Here is a search problem. Which of these 9 crystals of space group Cm has a formation energy of -1.0431 eV/atom to within 0.0400 eV/atom? We answer it with VASP at the r2SCAN level, one candidate after another. Earlier calculations give the mean nearest-neighbour distance for each candidate, as listed here.

```
candidate     mean nearest-neighbour distance (Å)
ZrTa3Nb2N3                                  2.155
HfW2MoSi5                                   2.589
TaNb4VC2N4                                  2.206
TaMo2Si5Ge                                  2.619
Y3Sc2Al3N8                                  2.011
In5Ag4AuSn2                                 2.904
Al2In4Sb3As3                                2.630
Ge2SnS3                                     2.517
Zn2BeHg3Se6                                 2.441
```

Earlier results for crystals of space group Cm show that those with a larger mean nearest-neighbour distance mostly have a higher formation energy. We use this to guide the choice. First up is Ge2SnS3, with a result of -0.2483 eV/atom. Too high a result points to a smaller mean nearest-neighbour distance, and ZrTa3Nb2N3, at 2.155 Å, is calculated next, yielding -1.1301 eV/atom. From the last two results, a straight line points to a mean nearest-neighbour distance of about 2.191 Å. Among those left, TaNb4VC2N4 is closest with 2.206 Å. The calculation gives -0.9969 eV/atom. At this point the exercise has a clear outcome. Following the rule, the wanted crystal should have a mean nearest-neighbour distance from 2.155 Å to 2.206 Å, but no untried candidate lies in that interval. Of the crystals we did compute, TaNb4VC2N4 came nearest, with -0.9969 eV/atom. In all, the search took three runs.